To find the biaxial strain in the (0001) plane at which Ti3CN2 (P-3m1) had a volume per atom of 9.89 Å³, within 0.02 Å³, a series of PBE calculations was run in Quantum ESPRESSO. Runs were possible at -0.8, 0, +0.8 and +1.6 % and at no intermediate or further settings.

The first value obtained, at 0 %, was 9.77 Å³. The result up to this point had been too low. As stretching a crystal usually gives it more volume, +0.8 % lay on the side that should correct this, and it gave 9.88 Å³. At +0.8 % the result, 9.88 Å³, met the target, so no further runs were needed beyond these two runs.